Which biaxial strain in the (010) plane brings the strain normal to the plane of NaCuH2S2 (Pccm) to a set value?

Which biaxial strain in the (010) plane gives NaCuH2S2 (Pccm) a strain normal to the plane of -0.77 %, to within 0.10 %? Runs with PBE in VASP settle the question. You can run the calculation only at -1, -0.5, +0.5 and +1 %.

The first run, at -1 %, gives 1.01 %.
So far the result is too high. We know that a crystal that is stretched in a plane usually gets thinner across it. This tells us which side to search, and the next run uses -0.5 %, which gives 0.50 %.
The last step went the right way but not far enough, so the next run goes further, to +0.5 %. It gives -0.50 %.
A straight line through the two latest points meets the target at roughly +0.77 %. At +1 %, the nearest setting, the result is -1.00 %.
The target of -0.77 % lies between the results for +0.5 % and +1 %, which are neighbours among the available settings. Neither result falls within the tolerance, so the search ends without a match. The closest is +1 % with -1.00 %, and linear interpolation puts the target at about +0.77 %.